The longitudinal speed of sound of crystals of space group I-4: a search for a given value

The question was which of 10 crystals of space group I-4 had a longitudinal speed of sound of 4.094 km/s, within 0.100 km/s. The longitudinal speed of sound was calculated for one candidate at a time with LDA in CP2K.

Values of the volume per atom for all candidates came from earlier calculations and are shown below.

| candidate | volume per atom (Å³) |
|---|---|
| AlGaCdTe4 | 30.913 |
| CuAgHgSnSe4 | 25.036 |
| Zn2GaPN4 | 10.356 |
| Zn2SiGeP4 | 18.736 |
| AlGaCuAgTe4 | 27.906 |
| BPO4 | 10.140 |
| BSbO4 | 12.618 |
| Si4Ge5Sn | 21.712 |
| BAsO4 | 10.976 |
| AlGaAg2Se4 | 23.628 |

Among crystals of space group I-4, earlier results had shown that a larger volume per atom was mostly accompanied by a lower longitudinal speed of sound. I used this to choose the next candidate. The first candidate was Si4Ge5Sn, whose longitudinal speed of sound came out as 5.834 km/s. This was too high, so a crystal with a larger volume per atom was tried next: AlGaCdTe4, with a volume per atom of 30.913 Å³. It gave 3.313 km/s. Based on a linear estimate from the last two results, the target corresponded to a volume per atom of about 28.063 Å³. Next came AlGaCuAgTe4, the nearest remaining candidate (27.906 Å³), which gave 3.861 km/s. A straight line through the last two results placed the target at a volume per atom of about 26.627 Å³. Of the remaining candidates, CuAgHgSnSe4 came nearest, with 25.036 Å³, and gave 3.628 km/s. The calculation for CuAgHgSnSe4 did not follow the rule of thumb and led away from the target, so the volume per atom was not the only factor. Further candidates were then tried. Since the result was too low, the next candidate was chosen with a smaller volume per atom. This was AlGaAg2Se4 (23.628 Å³), which gave 4.127 km/s. This crystal met the target within the tolerance, which concluded the search after five runs.